**Reaching a target volume per atom in Li2NbBiO6 (R-3) by adjusting the biaxial strain in the (0001) plane**

Which biaxial strain in the (0001) plane gives Li2NbBiO6 (R-3) a volume per atom of 12.02 Å³, within 0.02 Å³? Calculations with PBE, carried out in VASP 6.6.1, settle this. Runs can be carried out at 0, +1.5, +3 and +4.5 %, and at no other setting.

A first run at 0 % gives 11.58 Å³. So far the value is too low. The relevant fact is that stretching a crystal usually gives it more volume. Accordingly, +3 % is tried next. Its result is 11.93 Å³.

The last step went the right way but not far enough. The next run is at +4.5 %, further on. It gives 12.01 Å³. With this value the target is reached within the tolerance. The search is complete.